Screening of crystals of four elements by effective electron mass

The question addressed was which of 16 crystals of four elements would have an effective electron mass of 0.25 mₑ with a tolerance of 0.03 mₑ. Calculations with optB88-vdW in CP2K 2026.2 were performed on one candidate at a time. Before these calculations, the structures were relaxed with r2SCAN. The table below gives the band gap of every candidate, as known from previous calculations.

\begin{tabular}{lrr}
\hline
candidate & structure & band gap (eV) \\
\hline
SrCaAsI & Pmm2 & 0.6 \\
MgHfIn2O6 & P-3m1 & 1.6 \\
Mg3ZnTeSe3 & Imma & 0.7 \\
Mg6ZnCdS8 & P-1 & 1.6 \\
Al2GaIn3N6 & P3m1 & 0.3 \\
AlGaIn4N6 & Cm & 0.6 \\
Zn3CdTe2Se2 & Cmm2 & 0.7 \\
K6Au2Si3Ge5 & Pm & 0.6 \\
La2YAlO6 & P4/mmm & 1.8 \\
SrTe2C2N2 & C2/c & 2.3 \\
GaIn4BN6 & Cm & 0.6 \\
Cs2Ca2Br3Cl3 & Pmm2 & 4.6 \\
La2ScAlO6 & P4/mmm & 2.9 \\
NaCNO & R3m & 4.4 \\
Sr3ZrHf2O9 & P4/mmm & 3.5 \\
Zn3CdTeSe3 & R3m & 0.7 \\
\hline
\end{tabular}

Earlier work on crystals of four elements had shown a general tendency for a larger band gap to accompany a larger effective electron mass, and the search followed this tendency.

Starting with Al2GaIn3N6, the calculation gave 0.10 mₑ. Being too low, the result led to the choice of Mg3ZnTeSe3, a crystal with a larger band gap of 0.7 eV, which yielded 0.50 mₑ. As the value exceeded the target, the next candidate was SrCaAsI, whose band gap was smaller at 0.6 eV. The result was 0.27 mₑ. With this result the search was complete, as the crystal met the target.